## Adjustment of the pressure to reach a chosen mean nearest-neighbour distance for BaZrAl2O6 (R32)

This workflow searches for the pressure that brings the mean nearest-neighbour distance of BaZrAl2O6 (R32) to 1.9941 Å (tolerance 0.0009 Å). Each run is a rigid-ion Morse calculation in LAMMPS 22 Jul 2025. Runs are possible at 0, 1.5, 3 and 4.5 GPa and at no other setting.

The first run, at 1.5 GPa, gives 1.9961 Å. At this point the result is too high. It is known that pressure usually brings the atoms closer together, so the search moves to 3 GPa, obtaining 1.9914 Å. No setting meets the tolerance. The target of 1.9941 Å lies between the results for the neighbouring settings 1.5 GPa and 3 GPa, but neither is close enough. The nearer is 1.5 GPa, at 1.9961 Å. A straight line between the two results reaches the target at about 2.1 GPa.